To find which of 9 crystals that contain indium reaches a minimum direct gap of 0.68 eV to within 0.08 eV, candidates were calculated in turn using LDA as implemented in VASP 6.6.1.

The table below lists the candidates together with their volume per atom, taken from earlier calculations.

| candidate | volume per atom (Å³) |
|---|---|
| ScInO3 (P3m1) | 11.344 |
| Sc3GaIn2N6 (C2/m) | 11.152 |
| AlGaInN3 (P2_1) | 11.957 |
| GaInAsP (Pm) | 23.316 |
| Al2In2As3P (Pm) | 24.117 |
| ScIn5N6 (P31m) | 14.891 |
| Al3InO6 (C2/m) | 10.500 |
| InN (rock salt) | 12.267 |
| Ga4In4Se7S (P3m1) | 25.155 |

In earlier results for crystals that contain indium, the minimum direct gap mostly falls as the volume per atom rises, and this relation guided which candidate came next.

1. Starting with ScInO3, the calculation gives a minimum direct gap of 2.35 eV.
2. The result lies above the target, and the search moves to a larger volume per atom. For GaInAsP (23.316 Å³) the calculation yields 0.40 eV.
3. This is too low, so a crystal with a smaller volume per atom is taken next: ScIn5N6, with a volume per atom of 14.891 Å³. It gives 0.78 eV.

The search ended without a match. Taken together, the results and the rule that guided the search place the sought crystal at a volume per atom between 14.891 Å³ and 23.316 Å³, yet none of the remaining candidates falls within that interval. The closest value obtained was that of ScIn5N6, at 0.78 eV.